Calculations in SevenNet with SevenNet-0 are used here. They should find the strain along [100] under uniaxial stress at which Cd2Pb8Te5S5 (Cm) reaches a density of 7.346 g/cm³, within 0.010 g/cm³. Only a limited set of settings is available. It consists of -2, -1, 0, +1 and +2 %.

At 0 %, the first run gives 7.251 g/cm³.
We know that stretching a crystal usually lowers its density. The current value is too low. This points to −2 % as the next setting. The result is 7.350 g/cm³.
The result matches 7.346 g/cm³ within the tolerance. We stop here.
Interpolating between the runs, the value would be exactly 7.346 g/cm³ near −1.92 %.